# Tuning the density of TiTaNbN3 (P3m1) through the pressure

For TiTaNbN3 (P3m1), I determine with PBEsol calculations in VASP the pressure at which the density comes to 10.101 g/cm³ within 0.030 g/cm³. I could only run calculations at 0, 5, 10 and 20 GPa, so the answer is restricted to these settings.

A first calculation at 0 GPa results in 9.953 g/cm³. At this point my result was too low. It is known that pressure raises the density, so the next setting I chose was 10 GPa, and it yielded 10.244 g/cm³. Following a straight line through the last two runs, the target should lie near 5.1 GPa. The nearest available setting, 5 GPa, gives 10.102 g/cm³. This is close enough to 10.101 g/cm³ to meet the tolerance, and I stopped there.